Goal: find which of 13 crystals that contain silicon has a minimum direct gap of 0.761 eV, within 0.100 eV. We calculate the minimum direct gap one candidate at a time with PBE in GPAW 26.7.0. The mean atomic mass of each candidate is already known:

```
candidate,structure,mean atomic mass (u)
SnSiO4,P2_1/c,35
ZrSi4GeN8,F-43m,28
Hf2SiGeO8,Cmmm,49
InAgSi2O6,I-42m,37
TiSi7C8,P3m1,21
Si3N4,I-43d,20
Sc2Si2O7,C2/m,23
Hf2SiPbO8,P2,60
SiGe4,C2/m,64
ZrSi2Ge3N8,Pm,34
MoSiH2O6,R-3,22
MgSiSb2,I-42d,74
TiSiO4,P321,23
```

Among crystals that contain silicon, a higher mean atomic mass mostly goes with a smaller minimum direct gap in earlier results. We use that to guide the choice.

First candidate: TiSiO4, with a minimum direct gap of 3.557 eV. Since the value exceeds the target, the next candidate is Hf2SiPbO8, whose mean atomic mass is higher at 60 u. Its result is 2.050 eV. The last result is above the target, so the search moves to a higher mean atomic mass. MgSiSb2, with 74 u, gives 0.766 eV. That settles it: this is the crystal we were looking for.